Finding the strain along [100] under uniaxial stress that gives Ga3InSe4 (Cm) a chosen band gap

This search uses HSE06@PBE in GPAW to find the strain along [100] under uniaxial stress at which Ga3InSe4 (Cm) reaches a band gap of 1.369 eV within 0.010 eV. The structures themselves come from an earlier relaxation with PBE+D3(BJ), not from the method used for the properties. Only a fixed set of settings is available for the runs, namely 0, +0.75, +1.5 and +2.25 %.

The first run, at 0 %, gives 1.216 eV.

We started at the edge of the range of settings. That result was too low, which left only the settings on one side as candidates. Of these, +1.5 % came next, with a result of 1.345 eV.

The last step went the right way, but not far enough, so we go further, to +2.25 %. This gives 1.406 eV.

Here the search stops without success. Settings +1.5 % and +2.25 % sit next to each other, and their results fall on either side of 1.369 eV, but neither is close enough. The nearer one is +1.5 %, which gave 1.345 eV. Drawing a straight line between the two results puts the target at roughly +1.80 %.